# Setting biaxial strain in the (001) plane to reach a chosen mean nearest-neighbour distance in CoNi2Si6 (Immm)

At which biaxial strain in the (001) plane does the mean nearest-neighbour distance of CoNi2Si6 (Immm) reach 2.320 Å, within 0.001 Å? This is determined here through MACE-MPA-0 calculations in MACE 0.3.16. Results can be obtained at -2.4, -1.6, -0.8 and 0 %. Intermediate or additional settings are not available.

A first calculation is made at −2.4 %, with the result 2.307 Å.
At this stage the result is too low. It is known that stretching a crystal usually moves its atoms apart. The search therefore moves to −0.8 %, where the value is 2.320 Å.
The target is thereby reached within the tolerance, which ends the search after a total of two runs.